# Finding the biaxial strain in the (001) plane at which ZrHfTa2Si4 (Pmm2) reached a chosen density

This search looked for the biaxial strain in the (001) plane that gave ZrHfTa2Si4 (Pmm2) a density of 9.315 g/cm³, within 0.010 g/cm³. The density was calculated with LDA, using VASP. Runs were possible only at the settings 0, +1, +2 and +3 %, so the calculations were limited to these values.

The first setting tried was 0 %, and the result was 9.461 g/cm³. At this point the value was too high. From physics, stretching a crystal usually lowers its density. Following this, +2 % was run next and gave 9.313 g/cm³. As this was close enough to 9.315 g/cm³, the search was finished. Interpolating between the runs, exactly 9.315 g/cm³ would have been reached at about +1.97 %.